The aim is to find the biaxial strain in the (0001) plane at which Si2Ge (P-3m1) attains a band gap of 0.460 eV, to within 0.020 eV. Calculations with PBE in FLEUR provide the answer. Before these calculations, the crystal structures had been relaxed with PBEsol. We restrict the runs to 0, +1.2, +2.4 and +3.6 %, and no intermediate settings are computed.

Starting at +3.6 %, we find 0.216 eV.

The initial run, at the extreme setting, undershoots. Since nothing lies further out, the search continues inward with +2.4 %, which returns 0.451 eV. With this result inside the tolerance, the search concludes.